We look for the strain along [11-20] under uniaxial stress that brings the mean nearest-neighbour distance of CdBr2 (R-3m) to 2.7867 Å, to within 0.0020 Å, with PBE+D3(BJ) calculations run in VASP 6.6.1. You can run the calculation at 0, +1.5, +3 and +4.5 %, but at no other setting.

We start at 0 % and obtain 2.7981 Å.
The first run used an end setting of the range and its result was too high, so only settings on one side remain. The next is +1.5 %, which gives 2.7863 Å.
The result is close enough to 2.7867 Å, and the search ends here.